Search for the pressure that yields a target elastic constant C44 in VB2 (P6/mmm)

The pressure at which the elastic constant C44 of VB2 (P6/mmm) reaches 283.0 GPa, within 2.0 GPa, is determined from PBEsol calculations performed with VASP. The search was confined to the discrete settings 0, 5, 10 and 15 GPa.

The first run, at 0 GPa, gives 242.2 GPa.

The value from the first run at an extreme setting was found to be too low, which left settings on one side only. 10 GPa was taken next and gave 270.6 GPa.

The target is estimated at roughly 14.4 GPa by a straight line through the last two points. The calculation is performed at the nearest available setting, 15 GPa, giving 284.2 GPa.

This result is within the tolerance, so the search was concluded.